For Ti2TaAl6 (C222), the pressure is sought at which the lattice parameter b equals 8.326 Å, with a tolerance of 0.020 Å. The values are obtained from calculations with r2SCAN in VASP. The set of permitted settings comprises 0, 5, 10 and 20 GPa and nothing beyond these.

The starting point is 0 GPa, which gives 8.542 Å. It is known that pressure usually shortens the lattice parameters. As the value at this stage is too high, the search proceeds to 10 GPa, which gives 8.326 Å. This value lies within the tolerance, and the search concludes.